### On the pressure needed for a given mean nearest-neighbour distance in Sr2CuI2Cl4 (I4/mmm)

For Sr2CuI2Cl4 (I4/mmm), the aim is a mean nearest-neighbour distance of 2.5881 Å, within 0.0030 Å, and the pressure needed for it is sought through calculations with rVV10 in the unnamed plane-wave code. Runs could be performed at 0, 1.5, 3 and 4.5 GPa and at no other settings.

The first run, at 0 GPa, gives 2.6107 Å.
Here the value was too high, and pressure usually brings the atoms closer together. The next setting chosen on that basis was 1.5 GPa, giving 2.5885 Å.
That result is within the tolerance, and no further runs were needed.